Search among crystals of 5 elements for a set effective hole mass

Using VASP with mBJ, candidates among 12 crystals of 5 elements are calculated one by one until one has an effective hole mass of 2.0 mₑ, within 0.1 mₑ. Relaxation of the structures was done separately, with PBEsol, before the runs listed here. Listed here: minimum direct gap for every candidate, taken from earlier calculations.

| candidate | minimum direct gap (eV) |
|---|---|
| Hg2Pb2Te2SeS (Pmm2) | 0.858 |
| HfTiSiGeO8 (I-4m2) | 3.704 |
| ZrHfTiGeO8 (I-4) | 4.396 |
| ZnHgSiSe2S2 (P-4) | 2.260 |
| ZrHfSiSnO8 (Pmmm) | 3.085 |
| Cs2LiIrC6N6 (Fm-3m) | 6.262 |
| HfSi2Ge4SnO16 (C2/m) | 3.917 |
| ZrHfSiGeO8 (I-4m2) | 6.112 |
| KBe2BO3F2 (R32) | 10.137 |
| RbBe2BO3F2 (R32) | 9.907 |
| Si3GeAs4SeO (P1) | 1.088 |
| HfSiGeSnO8 (I-4m2) | 4.623 |

Among crystals of 5 elements, a larger minimum direct gap mostly goes with a larger effective hole mass, according to earlier results. The choice follows this. Beginning with HfTiSiGeO8 gives 3.1 mₑ. To bring the value down, Si3GeAs4SeO is chosen (minimum direct gap 1.088 eV, smaller). Result: 0.3 mₑ. Drawing a straight line through the two latest points gives a minimum direct gap of roughly 2.676 eV. ZrHfSiSnO8, with 3.085 eV, is nearest and yields 3.0 mₑ. A straight line through the last two results puts the target at a minimum direct gap of about 2.345 eV. Nearest among those left is ZnHgSiSe2S2 (2.260 eV), which gives 0.6 mₑ. Search ends without a match. From the results so far and the rule guiding the search, the wanted crystal should have a minimum direct gap between 2.260 eV and 3.085 eV, but none of the untried candidates falls in that range. Closest result: ZrHfSiSnO8, with 3.0 mₑ. Total: four runs.